At what pressure does the mean nearest-neighbour distance of Au3Ge (Fm-3m) reach 2.80 Å, within 0.01 Å? This is determined by calculations with PBEsol in GPAW 26.7.0. Runs can be carried out at the following settings only: 0, 5, 10 and 15 GPa.

Starting at 0 GPa, the result is 2.84 Å. It is known that pressure usually brings the atoms closer together. With the current value too high, this points to 5 GPa as the next setting, which gives 2.80 Å. The target is 2.80 Å, and this result falls within the tolerance. The search ends after two runs.